Here the goal is a volume per atom of 31.25 Å³ for AlGa2InSb4 (P-4m2), within 0.03 Å³, and the setting to vary is biaxial strain in the (100) plane. All runs use PBE in VASP 6.6.1. Keep in mind that calculations could only be done for -1.5, -1, -0.5 and 0 %.

Starting at 0 %, the result is 31.67 Å³. Here the physics helps: stretching a crystal usually gives it more volume. With the current value too high, the search moves to -0.5 %, giving 31.47 Å³.

Drawing a straight line through the last two points puts the target near -1.05 %. At -1 %, the closest setting available, the result is 31.25 Å³. Close enough: the result is within tolerance, and three runs were needed in total.